The aim here is to find the strain along [0001] under uniaxial stress at which Hg (P6/mmm) has a density of 12.26 g/cm³, within 0.01 g/cm³. The density was calculated with r2SCAN in VASP. The setting can take only the values -1.6, -0.8, 0, +0.8 and +1.6 %, and no other values were available for the calculations.

We started at +1.6 %, which gives 12.04 g/cm³.

At this point the value is too low. It is known that stretching a crystal usually lowers its density. Following this, we chose +0.8 %, which gives 12.10 g/cm³.

The linear estimate based on the last two runs is about -1.33 %. At -1.6 %, the nearest setting available, the result is 12.26 g/cm³.

This is within the tolerance of the target, and the search ends here.